This experiment searches 11 crystals of space group I-4 for an electronic permittivity of 1.9, allowing 0.2 either way. Each candidate is calculated separately with PBEsol, using VASP 6.6.1.

The minimum direct gap of each candidate is known from earlier calculations and is listed in the table below.

```json
[
  {"candidate": "ScAsO4", "minimum direct gap (eV)": 4.66},
  {"candidate": "InPS4", "minimum direct gap (eV)": 2.41},
  {"candidate": "MgSO4", "minimum direct gap (eV)": 5.67},
  {"candidate": "Zr2GeSnO8", "minimum direct gap (eV)": 3.57},
  {"candidate": "ZnAg2SiS4", "minimum direct gap (eV)": 1.68},
  {"candidate": "BeTeO4", "minimum direct gap (eV)": 2.92},
  {"candidate": "HfGe5N8", "minimum direct gap (eV)": 1.47},
  {"candidate": "VBO4", "minimum direct gap (eV)": 2.96},
  {"candidate": "Si4SnC5", "minimum direct gap (eV)": 2.05},
  {"candidate": "BSbO4", "minimum direct gap (eV)": 2.92},
  {"candidate": "K2BaGeO4", "minimum direct gap (eV)": 2.98}
]
```

A guide for the search comes from earlier results for crystals of space group I-4. Within this group, a larger minimum direct gap mostly goes with a lower electronic permittivity.

BeTeO4 is calculated first, and its electronic permittivity is 3.2.

The result lies above the target, which points to a larger minimum direct gap. The next candidate is Zr2GeSnO8, with 3.57 eV, and it gives 5.1.

Zr2GeSnO8 takes the value further from the target, not closer, which shows that the minimum direct gap is only part of the picture. The search carries on. Since the value is too high, the next crystal should have a larger minimum direct gap. The choice is MgSO4, at 5.67 eV, and it yields 2.0.

That is within the tolerance, so this is the crystal the search was meant to find.